# Selecting one of the crystals of space group P4mm that contain iridium by its formation energy

This memo covers a search through 12 crystals of space group P4mm that contain iridium for a formation energy of -0.9036 eV/atom, with a tolerance of 0.0400 eV/atom. I run PET-MAD-S 1.6 calculations in UPET on one candidate at a time.

I start from the mean atomic mass, which is available for all candidates:

```
candidate    mean atomic mass (u)
PtRhIr2                    170.61
AlPd2Ir2As                 116.53
AlPt2Ir2As                 146.08
ZnIrRuSn                   119.34
La2Pd3IrSn4                126.41
AgAu3PtIr                  181.01
La2Ga4Pd3Ir                106.82
La2Pd3IrGe4                107.98
Au3PtIr2                   195.07
NbPtIrRu                   145.32
La2Pd3IrSi4                 90.16
AlAg2Ir2As                 117.01
```

My choice follows a trend from earlier results for crystals of space group P4mm that contain iridium: a higher mean atomic mass mostly means a higher formation energy. First run: AlPt2Ir2As, giving -0.2757 eV/atom. The value lies above the target, which points to a lower mean atomic mass. The next candidate is La2Pd3IrSi4, with 90.16 u, and it yields -1.0092 eV/atom. From the last two runs, a straight line reaches the target at a mean atomic mass of about 98.21 u. I took La2Ga4Pd3Ir (106.82 u), the nearest one left, and got -0.8810 eV/atom. That is within tolerance of the target, so this is the crystal the search was for.